For Si (P6_3/mmc), a volume per atom of 20.15 Å³ is wanted, within 0.02 Å³. The strain along [0001] under uniaxial stress that gives it is found from PET-OMAD-S calculations in UPET. Available settings: 0, +0.8, +1.6 and +2.4 %. No other settings can be run.

The starting point is 0 %. There, 20.03 Å³ is found.

+1.6 % is chosen next. The reason is that the current value is too low and stretching a crystal usually gives it more volume. The run at +1.6 % gives 20.25 Å³.

From a linear estimate, the target is expected near +0.87 %. So +0.8 % is used, as the closest setting. The result is 20.14 Å³.

This is within the tolerance, and the search ends.